# A search for a target mean nearest-neighbour distance of Al3Co (P4/mmm) by adjusting the strain along [100] under uniaxial stress

Calculations with PBE in VASP are used to find the strain along [100] under uniaxial stress at which Al3Co (P4/mmm) has a mean nearest-neighbour distance of 2.5466 Å, to within 0.0003 Å. The choice is limited to -1.2, 0, +1.2 and +2.4 %, because runs were possible only at these settings.

We start at 0 %, which gives 2.5452 Å. Up to this point the value was too low. It is known that stretching a crystal usually moves its atoms apart, so the search moved to +1.2 % and obtained 2.5458 Å. The last two runs give a linear estimate of about +2.8 %. The nearest setting to this is +2.4 %, where the result is 2.5466 Å. The difference from the target is within the tolerance, and the search was complete after three runs.